**Shear strain between [110] and [001] required for a target minimum direct gap in SiGe (zinc blende)**

Calculations with G0W0@PBE in VASP determine the shear strain between [110] and [001] at which SiGe (zinc blende) has a minimum direct gap of 2.391 eV, to within 0.020 eV. Structures: relaxed with PBEsol prior to these calculations. Runs are available only at 0, +1.12, +2.25 and +3.38 %.

At +3.38 % the result is 2.257 eV.
The first run used the setting at one end of the range, and its value came out too low. That leaves only the settings on one side, so +1.12 % is tried next. It gives 2.510 eV.
By a linear estimate the target lies at about +2.2 %. The next run is at the nearest available setting, +2.25 %: 2.397 eV.
This meets the target of 2.391 eV within tolerance, so no further runs are needed.

Runs, in order of execution:

| strain (%) | minimum direct gap (eV) |
|---|---|
| 3.38 | 2.257 |
| 1.12 | 2.510 |
| 2.25 | 2.397 |